Which of 10 crystals that contain magnesium has a formation energy of -1.26 eV/atom, within 0.10 eV/atom? Candidates are calculated one after another with rSCAN, run in VASP 6.6.1. Values of mean nearest-neighbour distance from earlier calculations are given for each candidate in the table below.

```
candidate	mean nearest-neighbour distance (Å)
LaMg2 (cubic Laves)	3.28
Mg2InTl (F-43m)	3.19
Mg3HgS4 (P-4m2)	2.46
Mg2Zn2SeS3 (Amm2)	2.39
MgSe (NiAs type)	2.73
MgV2O6 (C2/m)	1.74
Mg2Sc2GaInC4 (I-42m)	2.23
Mg2AlTl (F-43m)	3.08
MgZnW2O8 (P2)	1.87
Mg3Sb (Cu3Au type)	3.16
```

Previous results for crystals that contain magnesium indicate that a larger mean nearest-neighbour distance mostly comes with a higher formation energy. Candidates were chosen with this in mind.

1. First candidate: Mg2InTl. Result: 0.05 eV/atom.
2. Since the last value exceeds the target, a candidate with a smaller mean nearest-neighbour distance is chosen. Mg3HgS4 (2.46 Å) gives -1.29 eV/atom.

This crystal matches the target, so the search is stopped. Total: two runs.